We ask which of 10 crystals that contain zinc has a band gap of 2.08 eV, within 0.08 eV. We compute the band gap for one candidate at a time with LDA in GPAW. Before computing these properties, we relaxed each structure with r2SCAN.

For guidance, the known mean atomic mass of each candidate appears below.

| candidate | structure | mean atomic mass (u) |
|---|---|---|
| ZnCd3S4 | I-42m | 66.4 |
| MgZnS2 | R3m | 38.5 |
| Ba2ZnWSe6 | Fm-3m | 99.8 |
| Mg2ZnHgTe2S2 | Fmm2 | 79.2 |
| LuYZn17 | R3m | 72.4 |
| Mg2ZnGeS4 | P4mm | 39.4 |
| MgZnAu6 | P4/mmm | 158.9 |
| ZnCdSn2O6 | R3 | 51.1 |
| ZnAl2SnN4 | Pm | 36.8 |
| ZnSiAsP | I2_12_12_1 | 49.8 |

In earlier results for crystals that contain zinc, a higher mean atomic mass usually accompanies a smaller band gap. Candidates are chosen with this in mind. The search begins with Ba2ZnWSe6. Its band gap is 0.00 eV. The result is too low. We therefore pick a crystal with a lower mean atomic mass: MgZnS2, at 38.5 u. It gives 2.23 eV. A straight line through the last two results puts the target at a mean atomic mass of about 42.6 u. Among the remaining candidates, Mg2ZnGeS4 comes nearest, at 39.4 u. It gives 0.00 eV. The search ends without a match. The results so far and the search rule place the wanted crystal at a mean atomic mass between 38.5 u and 39.4 u. No untried candidate has a mean atomic mass in that range. The closest result was that of MgZnS2, at 2.23 eV.